Setting the pressure so that NaI (rock salt) has the required mean nearest-neighbour distance

Which pressure gives NaI (rock salt) a mean nearest-neighbour distance of 3.07 Å, within 0.01 Å? Runs with SevenNet-0 in SevenNet settle this. The available settings are 0, 1, 2, 3 and 4 GPa. Runs cannot be performed anywhere else.

Starting at 2 GPa, the calculation gives 3.14 Å. At present the value is too high. It is known that pressure usually brings the atoms closer together, so the search moves to 4 GPa. This gives 3.06 Å. This is within the tolerance of the target, so the search ends here. Exactly 3.07 Å corresponds, by interpolation, to about 3.75 GPa.